### Screening crystals of space group P3m1 that contain sulfur for a target mean nearest-neighbour distance

The target was a mean nearest-neighbour distance of 2.80 Å, within 0.02 Å. The candidates were 12 crystals of space group P3m1 that contain sulfur. I calculated one at a time, with MACE-MPA-0 in MACE. Each candidate's mean atomic mass was already available:

```
candidate,mean atomic mass (u)
Mg5HgSe2S4,50.7
ZnCdHgS3,79.1
AlAgS2,49.7
Al2CS,24.5
Ba3SrTaNbS9,70.8
Zn4Hg4Te3SeS4,103.4
ZnPb3Se2S2,113.6
Cd5HgTe3S3,103.5
Pb4Te2SeS,149.4
ZnHg3Se2S2,111.2
Mg3HgSe2S2,61.9
LiInS2,46.5
```

Among crystals of space group P3m1 that contain sulfur, a higher mean atomic mass mostly goes with a larger mean nearest-neighbour distance. That guides the choice here. I started with Cd5HgTe3S3, which gave 2.67 Å. The value was too low, so the next candidate needed a higher mean atomic mass. ZnPb3Se2S2 has 113.6 u. Its result was 2.68 Å. The result was below the target. So I went to a higher mean atomic mass and chose Pb4Te2SeS (149.4 u). That gave 2.99 Å. I stopped the search after three runs. We were aiming at 2.80 Å, and the crystal did not turn up. From the results and the search rule, its mean atomic mass should be between 113.6 u and 149.4 u. There is no untried candidate in that range. The nearest result was for ZnPb3Se2S2, at 2.68 Å.